# Selecting one of the crystals of space group R-3m by its shear modulus

A shear modulus of 135.72 GPa, within 2.00 GPa, is sought among 9 crystals of space group R-3m. Candidates are calculated one after another with PET-OMat-S in UPET 0.3.1.

Earlier calculations provide the volume per atom of all candidates. They are collected in the table below.

| candidate | volume per atom (Å³) |
|---|---|
| Ta3Al4C6 | 11.4 |
| CdNiTe2 | 23.4 |
| FeCoRuGe | 12.7 |
| Na2MgMn3O8 | 11.4 |
| Ba2PBr | 38.4 |
| Co3Ge2S2 | 13.9 |
| LiAlS2 | 16.0 |
| BaAlAg2 | 27.4 |
| GdInN2 | 14.3 |

Earlier results for crystals of space group R-3m show that those with a larger volume per atom mostly have a lower shear modulus. This trend guided the choice of candidates.

1. The search begins with GdInN2, which gives 63.66 GPa.
2. The result is too low. The next crystal, Ta3Al4C6, has a smaller volume per atom of 11.4 Å³. It yields 134.95 GPa.

This crystal is the one sought. The search needed two runs in total.